For AlAsO3 (R3m), I searched for the pressure that sets its minimum direct gap to 6.30 eV, within 0.01 eV, using G0W0@PBE in ABINIT. Before these calculations, I had relaxed the crystal structures with PBE. The settings available to me were limited to 0, 1.5, 3, 4.5 and 6 GPa.

The first calculation, at 0 GPa, comes out at 6.39 eV.

At the edge of the available range, the first setting gives a value above the target. The search is thus restricted to one side. Setting 3 GPa is tried next and yields 6.30 eV. Since this is within the tolerance, there was no need for another run.